### Screening crystals of space group P4/mmm for a target volume per atom

To find a crystal among 8 crystals of space group P4/mmm with a volume per atom of 21.4 Å³ (within 0.5 Å³), candidates were calculated one after another at the r2SCAN level using the unnamed code.

The previously known mean atomic masses of the candidates are collected in the following table.

| candidate | mean atomic mass (u) |
|---|---|
| Sr2TiBiO6 | 53 |
| TaNbN2 | 75 |
| Ga5Sb4P | 87 |
| Yb2SeS | 114 |
| Y3Zn2Cu | 77 |
| CePrH6 | 36 |
| Sc2AlRu | 54 |
| PtGeTeSe | 119 |

Earlier results for crystals of space group P4/mmm show that those with a higher mean atomic mass mostly have a larger volume per atom. This guides the choice among the candidates.

We began with Yb2SeS, whose volume per atom comes out as 23.1 Å³. The value lies above the target, and the next candidate, Ga5Sb4P, has a lower mean atomic mass of 87 u. It yields 21.7 Å³. With this result, the search has found the crystal it was looking for, after two runs.